Adjusting pressure in Ta3W2C5 (I4/mmm) until the volume per atom matches the target

Using PBE in VASP 6.6.1, I vary the pressure until the volume per atom of Ta3W2C5 (I4/mmm) is 10.876 Å³ to within 0.009 Å³. For this, I am restricted to runs at 0, 2, 4 and 6 GPa.

Run 1 at 0 GPa: 10.941 Å³. The current value is too high, and pressure lowers the volume per atom. That points me to 2 GPa, which came out at 10.877 Å³. That matches 10.876 Å³ within tolerance. Done.